For MgZnO2 (R-3m), the volume per atom depends on the strain along [1-100] under uniaxial stress. Runs with PBEsol in VASP are used to find where it equals 9.51 Å³, within 0.01 Å³. Calculations can be run only at the settings -2.4, -1.6, -0.8 and 0 %.

We begin at 0 %. The result is 9.54 Å³.

The current value is too high. Since stretching a crystal usually gives it more volume, the setting should move accordingly. The next run uses -1.6 %. Its value is 9.47 Å³.

The last two runs define a straight line. It meets the target at roughly -0.69 %, so the next run is at -0.8 %. The value is 9.51 Å³.

This lies within the tolerance. The search ends here.